# Finding the pressure that gives ZrTiS4 (P-3m1) a target density

At what pressure does the density of ZrTiS4 (P-3m1) reach 3.62 g/cm³, to within 0.01 g/cm³? This is answered with a series of optB88-vdW calculations in SIESTA 5.4.2. Runs are possible at 0, 0.5, 1, 1.5 and 2 GPa and at no other setting.

We start at 0 GPa, which gives 3.53 g/cm³. At this point the result is too low. It is known that pressure raises the density, so the search moves to 1 GPa, obtaining 3.62 g/cm³. With this value inside the tolerance, the workflow finishes.